## The electron affinity of films that contain hydrogen and the search for a given value

The question was which of 12 films that contain hydrogen has an electron affinity of 3.46 eV, within 0.20 eV. The electron affinity had to be calculated with r2SCAN in VASP 6.6.1 for one candidate at a time.

As a starting point, here are the band gaps of the candidates from earlier calculations.

| candidate | crystal structure | film | band gap (eV) |
|---|---|---|---|
| BaH2(100) | Pnma | 13.3 Å | 3.25 |
| SrGaSiH(11-20) | P3m1 | 4.2 Å | 0.81 |
| LiH(001) | rock salt | 22.1 Å | 2.87 |
| SrAlSnH(11-20) | P3m1 | 4.5 Å | 0.52 |
| H4NF(10-10) | P6_3mc | 11.3 Å | 6.41 |
| CaH2(010) | Pnma | 3.5 Å | 4.09 |
| FeHO2(100) | Pmn2_1 | 8.3 Å | 0.60 |
| Cs2PtH3F3(110) | Fmm2 | 9.3 Å | 2.91 |
| InHO2(100) | Pmn2_1 | 6.7 Å | 2.21 |
| YH2Cl(11-20) | P6/mmm | 7.6 Å | 2.31 |
| Si2Ge2H(0001) | – | 13 Å, H-capped, H at the surface | 0.93 |
| KH2N(100) | P4_2/ncm | 7.4 Å | 2.52 |

The search was guided by a trend seen in earlier results for films that contain hydrogen, namely that a larger band gap mostly comes with a smaller electron affinity.

For SrGaSiH(11-20), the first candidate, the result was 3.11 eV. As the value was too low, I moved to SrAlSnH(11-20), whose band gap of 0.52 eV is smaller. It gave 3.33 eV. The search can stop here, as this crystal matches the target value, 3.46 eV.